The task is to find the pressure at which PdTe2 (CdI2 type) has a lattice parameter c of 5.114 Å, within 0.010 Å, using MACE-MPA-0 in MACE. Calculations are available only at the following settings: 0, 1.5, 3 and 6 GPa.

The search begins at 0 GPa, with a result of 5.258 Å. Because pressure usually shortens the lattice parameters and the value so far is too high, 1.5 GPa is the setting to try next. It gives 5.169 Å.

By a linear estimate, the target lies at about 2.4 GPa. The next run uses the nearest available setting, 3 GPa, and gives 5.109 Å. The target of 5.114 Å is thus met within the tolerance, and the search stops here.

All runs, in the order performed, are collected in the table below.

```
pressure (GPa),c (Å)
0,5.258
1.5,5.169
3,5.109
```